Searching crystals that contain zinc for a target Debye temperature

This search targets a Debye temperature of 258.4 K (within 3.0 K) among 10 crystals that contain zinc. I calculate candidates one by one with PBEsol in VASP. From earlier calculations, I have the following values of volume per atom for the candidates.

| candidate | structure | volume per atom (Å³) |
|---|---|---|
| MgZn2CdTe4 | Cm | 30.83 |
| Zn3TeSeS | Imm2 | 23.06 |
| ZnCd2Te3 | P3m1 | 32.09 |
| KZn4As3 | P4/mmm | 21.25 |
| Mg2Zn2CdSe5 | I-4m2 | 24.99 |
| HfZn4SnO8 | F-43m | 11.55 |
| ZnCd2Se3 | P3m1 | 26.23 |
| ZnCdO2 | R3m | 13.92 |
| Zn2HgS3 | P3m1 | 21.19 |
| ZnCd2S3 | P3m1 | 22.88 |

In earlier results for crystals that contain zinc, candidates with a larger volume per atom mostly showed a lower Debye temperature. I choose the next candidate accordingly. I start with KZn4As3, whose Debye temperature comes out as 218.3 K. The value lies below the target, so I select Zn2HgS3, with a smaller volume per atom of 21.19 Å³. I find 259.1 K. I therefore take this crystal as the one I was looking for, since its result meets the target within the tolerance. In total I made two runs.